Which of these 12 crystals that contain cadmium has a minimum direct gap of 4.263 eV, within 0.200 eV? We'll check them one by one, using G0W0@PBE in VASP 6.6.1. The structures weren't relaxed with the same method. That was done beforehand with r2SCAN. What we know going in is the mean atomic mass of every candidate:

```
candidate	mean atomic mass (u)
Cs2CdSeSO6 (R3m)	53.20
Mg3CdTeS3 (P3m1)	51.14
KCdF3 (cubic perovskite)	41.70
CdF2 (fluorite)	50.14
ZnCd2HgS4 (P3m1)	77.38
V2Cd2O7 (C2/m)	39.88
CsCdCO3F (P-6m2)	46.33
MgCdS2 (R-3m)	50.21
CsCdCl3 (cubic perovskite)	70.33
Zn2CdO3 (I-4m2)	48.53
Cd2SeS (P-4m2)	83.96
CdS (zinc blende)	72.23
```

Here is a useful trend. Among crystals that contain cadmium, when the mean atomic mass is higher, the minimum direct gap is mostly smaller. Earlier results show this. We follow it. The first run is ZnCd2HgS4, and it gives 1.206 eV. Too low. So next we want a lower mean atomic mass. That's Cs2CdSeSO6, at 53.20 u. It gives 5.687 eV. That's above the target. We go for a higher mean atomic mass: CsCdCl3, with 70.33 u. Result: 4.228 eV. This crystal fits. The search ends here.